Matching a target volume per atom among crystals that contain nickel

Calculations with PBE, run in VASP 6.6.1, are made one candidate at a time to find which of 11 crystals that contain nickel reaches a volume per atom of 20.2 Å³, within 0.5 Å³. The table below lists the mean atomic mass of each candidate, which is already known.

| candidate | mean atomic mass (u) |
|---|---|
| Ni3Ag3Sn2 (R3m) | 92 |
| SmNi4C4 (P4_2/n) | 48 |
| Dy2Ga12Ni (P4/nbm) | 81 |
| TbNi10Si2 (P4/nmm) | 62 |
| Dy2Ni2Si (Fdd2) | 94 |
| K2NaNiAs2 (Ibam) | 52 |
| Cr3NiB2C (Cmcm) | 35 |
| Sr4Ni3Au6Hg13 (P-6m2) | 166 |
| MnNi6Ge6 (P6/mmm) | 65 |
| Zr9In14CoNi6 (Fm-3m) | 95 |
| Mg4Ga6Ni5 (R3m) | 54 |

Within crystals that contain nickel, those with a higher mean atomic mass have mostly shown a larger volume per atom in earlier results, and this guides the search. First in line is MnNi6Ge6, with a calculated value of 13.3 Å³. The result lies below the target. The next candidate therefore has a higher mean atomic mass: Zr9In14CoNi6, at 95 u, which gives 20.0 Å³. This crystal is the one that was looked for, and the search ends here.